# Controlling the volume per atom of GaInAsP (Pm) through the biaxial strain in the (100) plane

A search was made for the biaxial strain in the (100) plane at which the volume per atom of GaInAsP (Pm) equals 23.74 Å³ to within 0.06 Å³, using PBEsol as implemented in VASP 6.6.1. Only the settings -1.2, 0, +1.2 and +2.4 % can be examined, as the runs are restricted to these values.

A first run at 0 % produces 23.90 Å³.

It is known that stretching a crystal usually gives it more volume. As the result so far was too high, the search continued with −1.2 %, yielding 23.61 Å³.

Although the target of 23.74 Å³ lies between the values obtained at the neighbouring settings −1.2 % and 0 %, neither value is within the tolerance, so the search found no setting. The nearest result, 23.61 Å³, belongs to −1.2 %, and interpolating along a straight line gives about −0.7 % as the point where the target would be reached.